Among 11 crystals of space group R3m, we look for one whose band gap comes to 2.60 eV, with a tolerance of 0.10 eV. We compute the band gap candidate by candidate, using PBEsol in Elk. The crystal structures come from an earlier relaxation with r2SCAN.

The following table gives the mean atomic mass for each candidate, which is known before the search.

```json
[
  {"candidate": "HfGeO3", "mean atomic mass (u)": 59.82},
  {"candidate": "GeTe", "mean atomic mass (u)": 100.11},
  {"candidate": "SbAs", "mean atomic mass (u)": 98.34},
  {"candidate": "InAgSn", "mean atomic mass (u)": 113.80},
  {"candidate": "HfPbO3", "mean atomic mass (u)": 86.74},
  {"candidate": "Al2SbAs", "mean atomic mass (u)": 62.66},
  {"candidate": "HfSnO3", "mean atomic mass (u)": 69.04},
  {"candidate": "GaBSbAs", "mean atomic mass (u)": 69.30},
  {"candidate": "Al2O3", "mean atomic mass (u)": 20.39},
  {"candidate": "Lu2O3", "mean atomic mass (u)": 79.59},
  {"candidate": "TiWSiC", "mean atomic mass (u)": 67.95}
]
```

To choose the next candidate, I rely on earlier results for crystals of space group R3m: those with a higher mean atomic mass mostly have a smaller band gap. We start with GaBSbAs, whose band gap comes out at 0.62 eV. Because the result is too low, we move to a lower mean atomic mass and choose Al2O3 (20.39 u). Its result is 4.16 eV. This is above the target, so we pick a crystal with a higher mean atomic mass next: HfGeO3, with a mean atomic mass of 59.82 u. It gives 3.54 eV. To bring the result down, we look for a crystal with a higher mean atomic mass. HfSnO3, at 69.04 u, gives 2.67 eV. That is close enough to 2.60 eV, and the search ends with this crystal.